At which biaxial strain in the (001) plane does the band gap of Ga3AlN4 (Cm) reach 2.224 eV, within 0.020 eV? Calculations with PBE in VASP 6.6.1 answer this. Calculations can be done at -1, 0, +1 and +2 % and at no other setting.

At -1 %, the first run gives 2.280 eV. A value that is too high at the outermost setting leaves a single direction open. The search therefore continues with +1 % and obtains 2.094 eV. By a linear estimate from the last two runs, the target lies at about -0.4 %. The next run is at 0 %, the nearest available setting, and gives 2.228 eV. With this value the target of 2.224 eV is met, and no further run is needed.